Using PBE in VASP 6.6.1, I searched for the biaxial strain in the (110) plane at which YAl2InN4 (P-42m) has a mean nearest-neighbour distance of 2.0172 Å, with a tolerance of 0.0007 Å. It should be said that runs could only be carried out at 0, +0.5, +1 and +1.5 %, and no intermediate settings were considered.

Starting at 0 % gives a value of 2.0126 Å. It is known that stretching a crystal usually moves its atoms apart. As the result up to this point was too low, this pointed towards +1 %, which gave 2.0191 Å. The last two runs, joined by a straight line, point to about +0.71 %. At +0.5 %, the closest setting to that, the value is 2.0158 Å. Although 2.0172 Å falls between the results for the adjacent settings +0.5 % and +1 %, neither result is within the tolerance, so no suitable setting was found. The best available is +0.5 %, which gives 2.0158 Å. A linear estimate between the two places the target at about +0.71 %.